# Looking among crystals of four elements for one with a given effective hole mass

Which of these 12 crystals of four elements has an effective hole mass of 1.02 mₑ, give or take 0.06 mₑ? One candidate at a time, PBE calculations in GPAW 26.7.0 answer that.

Earlier calculations give the band gap of every candidate, listed below.

\begin{tabular}{lrr}
\hline
candidate & structure & band gap (eV) \\
\hline
Sc2AlInN4 & Cmmm & 1.0 \\
ScIn2BN4 & Pm & 0.9 \\
Mg2Pb2TeSe3 & P3m1 & 1.5 \\
KSbN2O8 & R-3 & 2.3 \\
Li2TaNbO6 & C2 & 3.6 \\
Al2BAsP2 & Imm2 & 1.0 \\
CaPbB4C4 & I422 & 0.3 \\
Cs2SnICl5 & I4mm & 1.7 \\
Al5Sb2AsP2 & C2 & 1.3 \\
Na2Bi2Te3Se & Imm2 & 0.4 \\
MgZn2CdSe4 & P-42m & 1.2 \\
Cd2SeSO8 & Amm2 & 2.1 \\
\hline
\end{tabular}

For crystals of four elements, earlier results suggest that a larger band gap usually comes with a larger effective hole mass, so the choice follows that trend. Starting with Cs2SnICl5, the result is 1.27 mₑ. With the last result too high, Al5Sb2AsP2 follows (band gap 1.3 eV, which is smaller), and it gives 0.26 mₑ. Based on a straight line through the previous two results, a band gap of about 1.6 eV should do it. That makes Mg2Pb2TeSe3 (1.5 eV) the best choice left, and it gives 0.99 mₑ. This crystal matches 1.02 mₑ within tolerance, which ends the search.